Matching a prescribed band gap within a set of crystals that contain fluorine

The aim is a band gap of 2.01 eV (within 0.30 eV) among 13 crystals that contain fluorine. vdW-DF-cx calculations in SIESTA treat one candidate at a time.

The table below lists the known mean atomic mass of every candidate.

| candidate | structure | mean atomic mass (u) |
|---|---|---|
| NaLi4F5 | I4/mmm | 14.57 |
| SnF4 | C2/c | 38.94 |
| AlF3 | ReO3 type | 20.99 |
| K2AgPdF6 | Fm-3m | 40.65 |
| CdCoF4 | Cmmm | 41.22 |
| WMoN2F2 | P-6m2 | 57.63 |
| K2SnF6 | P-3m1 | 34.54 |
| K2GeF6 | P-3m1 | 29.42 |
| CaZrF6 | Fm-3m | 30.66 |
| Li4AgF5 | I4/mmm | 23.06 |
| BaMgAsF | P4/nmm | 63.89 |
| Ca3CdF8 | Pm-3m | 32.05 |
| Ca3MgF8 | Pm-3m | 24.71 |

Earlier results for crystals that contain fluorine indicate that those with a higher mean atomic mass mostly have a smaller band gap, which is used to guide the search.

The calculation for Ca3CdF8 comes first and returns 5.12 eV. Since the value is too high, CdCoF4 is tried next, having a higher mean atomic mass of 41.22 u. It yields 0.15 eV. Next comes SnF4, whose mean atomic mass of 38.94 u is closest to the linear estimate of 37.79 u. Its result is 2.08 eV. This identifies the crystal sought, which concludes the search.